Task: among 13 crystals of space group P6_3mc, find one with a density of 2.671 g/cm³ ± 0.200 g/cm³. Candidates are calculated one by one with PET-OMat-S in UPET 0.3.1.

Known mean atomic masses of the candidates:

| candidate | mean atomic mass (u) |
|---|---|
| NbBC2 | 31.93 |
| SiSn3 | 96.05 |
| Na6MnO4 | 23.35 |
| ZrSiC2 | 35.83 |
| GePb3C2 | 119.71 |
| NbSiC2 | 36.25 |
| GaAl3N4 | 25.84 |
| ScGa2N3 | 37.74 |
| TiSiC2 | 24.99 |
| LuAuGe | 148.19 |
| ZnSe | 72.18 |
| CdS | 72.23 |
| HfSiC2 | 57.65 |

The selection was guided by earlier results for crystals of space group P6_3mc, according to which those with a higher mean atomic mass mostly have a higher density.

The first candidate is NbSiC2. Its density comes out as 4.814 g/cm³. Above target, hence a candidate with a lower mean atomic mass: TiSiC2 (mean atomic mass 24.99 u) gives 3.487 g/cm³. To bring the value down, Na6MnO4 is calculated (mean atomic mass 23.35 u, lower): 2.734 g/cm³. This matches the target within the tolerance, and the search ends with this crystal.